A wanted density among crystals that contain tin

Here 10 crystals that contain tin are searched for a density of 6.9 g/cm³, within 0.3 g/cm³. revPBE runs in SIESTA take them one after another.

Candidates with their known mean atomic mass:

| candidate | mean atomic mass (u) |
|---|---|
| Sn5Te4Se (C2/m) | 118.3 |
| IrSn2 (fluorite) | 143.2 |
| InNi6Sn (P4/mmm) | 73.2 |
| Zn2SnPb (Pm) | 114.2 |
| Mg8GeSn3 (Pm-3m) | 51.9 |
| Ti2SnPb3O9 (P4/mmm) | 65.3 |
| Si3Ge4Sn (P-43m) | 61.7 |
| CuAu2Pt3Sn6 (P-3m1) | 146.2 |
| AuSn4 (Ccce) | 134.4 |
| Ba2TiSnO6 (P4/mmm) | 53.7 |

Earlier results for crystals that contain tin show that a higher mean atomic mass mostly goes with a higher density. This guides the choice.

Starting with IrSn2 gives 10.6 g/cm³.

To bring the value down, the next candidate has a lower mean atomic mass: InNi6Sn (73.2 u). It returns 9.0 g/cm³.

Above target, so Mg8GeSn3 is chosen for its lower mean atomic mass of 51.9 u. It yields 3.3 g/cm³.

The last two points suggest, on a straight line, a mean atomic mass of about 65.4 u. With 65.3 u, Ti2SnPb3O9 is the closest remaining choice, giving 8.1 g/cm³.

A straight line through the last two results puts the target at a mean atomic mass of about 62.0 u. Closest among those left is Si3Ge4Sn (61.7 u), which gives 4.1 g/cm³.

No match was found. Given the rule that guided the search and the values found so far, the mean atomic mass of the wanted crystal should fall between 61.7 u and 65.3 u. Every untried candidate lies outside that range. The nearest value came from Ti2SnPb3O9, at 8.1 g/cm³.